**Reaching a target minimum direct gap in Zn3SeS2 (Cm) through the strain along [100] under uniaxial stress**

Runs with GLLB-SC in GPAW were used to locate the strain along [100] under uniaxial stress at which the minimum direct gap of Zn3SeS2 (Cm) equals 3.014 eV to within 0.005 eV. All geometries come from an earlier relaxation with r2SCAN. We can run the calculations at -2.4, -1.6, -0.8 and 0 % and at no other setting.

The first run, at 0 %, gives 2.970 eV. The opening run was at the limit of the settings and gave too low a value. All other settings are therefore on the same side, and −1.6 % came next. It returned 3.062 eV. From the last two runs, a linear estimate lands at about −0.77 %. At −0.8 %, the closest setting available, the result is 3.017 eV. The value is acceptably close to 3.014 eV, so no further runs are needed.